Calculations with rVV10 in VASP are used to search 9 crystals that contain cobalt for a net spin moment per atom of 0.483 μB, within 0.040 μB. One candidate is calculated at a time.

Values of the density of states near the Fermi level from earlier calculations are available for all candidates and are tabulated below.

```
candidate    structure  DOS within 0.2 eV of the Fermi level (states/eV per atom)
CoNi2PtB2         Fmm2                                                       0.66
Al4CoNi3        P4/mmm                                                       0.47
FeCoNi2B2         Fmm2                                                       0.96
Ga2CoS4          P-3m1                                                       0.24
Nb3Co3Si2Ge        P-6                                                       0.82
In3Co2Au3         P3m1                                                       0.64
CoPd5I2         I4/mmm                                                       1.10
MnCoNiSi         F-43m                                                       0.96
CoNi              R-3m                                                       1.17
```

Among crystals that contain cobalt, a higher density of states near the Fermi level has in earlier results mostly gone with a larger net spin moment per atom. The choice of candidates is guided accordingly.

A first calculation, for Al4CoNi3, gives 0.098 μB. With the result too low, a candidate with a higher density of states near the Fermi level is selected, namely Nb3Co3Si2Ge at 0.82 states/eV per atom. It yields 0.160 μB. The result lies below the target, so CoPd5I2 is taken next because of its higher density of states near the Fermi level of 1.10 states/eV per atom. It gives 0.463 μB. The search is therefore complete, with this crystal as the result after three runs.